### Matching a wanted minimum optical phonon frequency among crystals of space group Pmm2

Which of 8 crystals of space group Pmm2 has a minimum optical phonon frequency of 221.2 cm⁻¹, within 2.0 cm⁻¹? We calculate the minimum optical phonon frequency for one candidate at a time, with PBEsol in the unnamed code.

For each candidate, the bulk modulus comes from earlier calculations. They are listed here.

```
candidate  bulk modulus (GPa)
CuIrW2                  308.0
Ta2SiGe                 187.4
W2SiC                   263.2
AlGaSbP                  66.1
BeCdSeS                  69.6
TiWSiC                  209.2
GaIn3Sb4                 44.5
NbVCN                   313.6
```

Among crystals of space group Pmm2, a higher bulk modulus mostly goes with a higher minimum optical phonon frequency, according to earlier results. The search uses this to pick the next candidate.

Ta2SiGe comes first. It gives 124.4 cm⁻¹. That is too low. So the next crystal should have a higher bulk modulus. We pick CuIrW2, with 308.0 GPa. It gives 85.6 cm⁻¹. CuIrW2 breaks the rule of thumb. Its result is further from the target. Other things besides the bulk modulus matter. The search continues. To bring the value up, we need a higher bulk modulus. NbVCN has 313.6 GPa and gives 219.8 cm⁻¹. That is close enough to 221.2 cm⁻¹. The search among the crystals ends here.